Here the question is at what pressure the lattice parameter c of Cs2PdC2 (P-3m1) comes to 5.2725 Å within 0.0020 Å, and it is answered by PBE calculations run in GPAW. Only the settings 0, 0.5, 1 and 2 GPa were accessible in the calculations.

A value of 5.3044 Å is obtained in the first run, at 0 GPa. Because pressure usually shortens the lattice parameters, a result that is too high points to 0.5 GPa as the next setting. That run gives 5.2960 Å. A straight line through the last two runs reaches the target at about 1.90 GPa. The nearest available setting is 2 GPa, which gives 5.2736 Å. This lies within the tolerance, so the search ends here.